Question: which of the 15 crystals that contain aluminium has a maximum zone-centre phonon frequency without LO shift of 417.58 cm⁻¹, within 20.00 cm⁻¹? I calculate the maximum zone-centre phonon frequency without LO shift with AM05 in SIESTA 5.4.2, one candidate at a time.

For each candidate the mean nearest-neighbour distance is already known from earlier calculations, as follows.

```
candidate           mean nearest-neighbour distance (Å)
AlN (wurtzite)                                    1.894
AlGaCo2 (P4/mmm)                                  2.457
AlIn2P3 (Imm2)                                    2.435
ZnAl3 (Cu3Au type)                                2.791
AlIn2As3 (Imm2)                                   2.527
AlInO3 (R3m)                                      1.949
AlRu (CsCl type)                                  2.576
TaAlCo2 (P4/mmm)                                  2.502
YAlN2 (P4/mmm)                                    2.281
AlAu2 (I4/mmm)                                    2.728
YAlN2 (R-3m)                                      2.206
Na2AlGaS4 (I-4)                                   2.405
Al2NiAg (Heusler)                                 2.615
NbAlO4 (Pnc2)                                     1.891
Al2CoNi (Heusler)                                 2.467
```

I go by a trend from earlier results for crystals that contain aluminium: the ones with a larger mean nearest-neighbour distance mostly have a lower maximum zone-centre phonon frequency without LO shift. I begin with Na2AlGaS4 and get 450.34 cm⁻¹. Since the value is too high, I pick Al2CoNi, whose mean nearest-neighbour distance is larger at 2.467 Å. Result: 366.75 cm⁻¹. Drawing a straight line through the last two points, I expect the target near a mean nearest-neighbour distance of 2.429 Å. I take AlIn2P3 (2.435 Å) and get 423.47 cm⁻¹. It matches 417.58 cm⁻¹ within the tolerance, so this is the crystal I wanted.